For TiCoAs (half-Heusler), the pressure that gives a mean nearest-neighbour distance of 2.4241 Å, within 0.0030 Å, is sought here with PET-OMat-S in UPET 0.3.1. The accessible settings are limited to 0, 2.5, 5 and 10 GPa, and no intermediate values can be run.

The search starts at 0 GPa, which gives 2.4285 Å.

It is known that pressure usually brings the atoms closer together. With the current value too high, the search moves to 2.5 GPa, and the run returns 2.4159 Å.

Since 0 GPa and 2.5 GPa are adjacent settings whose results enclose the target of 2.4241 Å, no further setting can be tried, and neither result is within the tolerance. The closest value is 2.4285 Å, from 0 GPa. By linear interpolation, the target would be reached at about 0.9 GPa.